The in-plane stress of Ni6PtIrSi8 (Pm) is to be brought to -5.2 GPa (tolerance 0.7 GPa) by varying the biaxial strain in the (001) plane. Each run uses PET-OMat-S in UPET. Runs can be set up at -2.4, -1.2, +1.2 and +2.4 %. Intermediate settings are not possible.

At +1.2 % the first run gives 2.9 GPa. Current value: too high. Since more stretching needs more tensile stress, the next setting is -1.2 %. Result: -3.3 GPa. A straight line through the last two runs reaches the target at about -1.9 %. Nearest available setting -2.4 %: -6.7 GPa. The target -5.2 GPa falls between the results of the neighbouring settings -2.4 % and -1.2 %. Neither is within tolerance. Best available: -2.4 %, -6.7 GPa. By linear interpolation the target would be reached near -1.9 %.